**Setting the transverse strain of SiO2 (rutile) through the strain along [100] under uniaxial stress**

We want to know at which strain along [100] under uniaxial stress the transverse strain of SiO2 (rutile) comes to 0.126 %, give or take 0.030 %. The calculations were done with PBE in VASP 6.6.1. I should say that runs are possible at -1, -0.5, +0.5 and +1 % and at nothing in between.

At +1 %, the first calculation gave -0.255 %. The value so far is too low. Since a crystal that is stretched in one direction usually shrinks across it, the next setting belongs on the side that corrects this, so I tried -0.5 %, which gives 0.131 %.

That meets the target within the tolerance, so there was no need to go further. In all, the search used two runs. An interpolation between the runs suggests that exactly 0.126 % would be reached near -0.481 %.